## The density of crystals that contain gold: a search for a target value

We search among 11 crystals that contain gold for one whose density equals 6.254 g/cm³ to within 0.300 g/cm³. Each candidate is calculated in turn, using PBEsol in Quantum ESPRESSO. For each candidate, the mean atomic mass is known in advance, as shown in the following table.

```
candidate   structure  mean atomic mass (u)
Au2S3            Fdd2                  98.0
FeCoAu           Pmm2                 103.9
Ta3Au           Fm-3m                 185.0
Sc2CuAu        P4/mmm                  87.6
Mn2Ni4AuSi       R-3m                  71.2
CsAuTe           Pmma                 152.5
Ni3Au5Sn8       P-3m1                 131.9
Mg2CuAuSi2       F222                  60.9
CuAgAu2       Heusler                 141.3
La2AuO4        I4/mmm                  77.0
In2Ni2Au         P3m1                 108.8
```

The choice of candidates is guided by what earlier results show for crystals that contain gold, namely that those with a higher mean atomic mass mostly have a higher density.

The search begins with Ni3Au5Sn8, which yields 10.980 g/cm³. Being above the target, the result points toward a lower mean atomic mass, so we calculate La2AuO4 (77.0 u) and find 8.473 g/cm³. Because the last value is too high, the next candidate should have a lower mean atomic mass. Mg2CuAuSi2, at 60.9 u, is chosen and yields 6.221 g/cm³. Because this result meets the target of 6.254 g/cm³ within the tolerance, this crystal is the one the search was after.